Which pressure yields a mean nearest-neighbour distance of 2.118 Å (within 0.002 Å) for TaSiSnC (Pmm2)? We answer with r2SCAN calculations in GPAW 26.7.0. Only 0, 2.5, 5, 7.5 and 10 GPa are available as settings for the runs.

The search begins at 0 GPa, which gives 2.136 Å. The current result is too high. We use the fact that pressure usually brings the atoms closer together and choose 2.5 GPa as the next setting. This run gives 2.126 Å. The last two runs, joined by a straight line, reach the target near 4.5 GPa. The run at 5 GPa, the nearest setting, returns 2.118 Å. We accept this result, since it falls within the tolerance around the target 2.118 Å. The search ends after three runs.

The following table collects the runs in the sequence in which they are carried out.

| pressure (GPa) | mean nearest-neighbour distance (Å) |
|---|---|
| 0 | 2.136 |
| 2.5 | 2.126 |
| 5 | 2.118 |